Finding a crystal with a wanted formation energy among crystals that contain ruthenium

In this example, the question is which of 11 crystals that contain ruthenium has a formation energy of −0.352 eV/atom, within 0.080 eV/atom. We calculate the formation energy for one candidate at a time, using LDA in VASP 6.6.1. Here is the mean nearest-neighbour distance of every candidate, taken from earlier calculations:

| candidate | structure | mean nearest-neighbour distance (Å) |
|---|---|---|
| TaCoNiRu | Pmmm | 2.5863 |
| NbAlRu2 | Heusler | 2.6374 |
| VRuO4 | Cmmm | 1.8867 |
| Sr2HfRuO6 | P4/mbm | 2.0945 |
| TaRuCN | P4/mmm | 2.1433 |
| CoNiRu2Si8 | P2/m | 2.3048 |
| NiPdRuSi6 | P3m1 | 2.3686 |
| Ir3Ru2Si10 | I4/mmm | 2.4420 |
| CoRu3 | Pmm2 | 2.5441 |
| SrRuO3 | Cmcm | 2.0716 |
| Nb3Ru | Fm-3m | 2.7456 |

For crystals that contain ruthenium, earlier results show a common pattern: when the mean nearest-neighbour distance is larger, the formation energy is mostly higher as well. Let's use that to pick candidates.

The first candidate is VRuO4, and its formation energy comes out as −2.109 eV/atom. Because the result is too low, we choose CoNiRu2Si8, whose mean nearest-neighbour distance of 2.3048 Å is larger. Its result is −0.440 eV/atom. Using a straight line through the two latest results, the estimate is a mean nearest-neighbour distance of about 2.3268 Å. Of the candidates left, NiPdRuSi6 (2.3686 Å) is closest, and its result is −0.378 eV/atom. This is the crystal we were looking for, so the search is finished.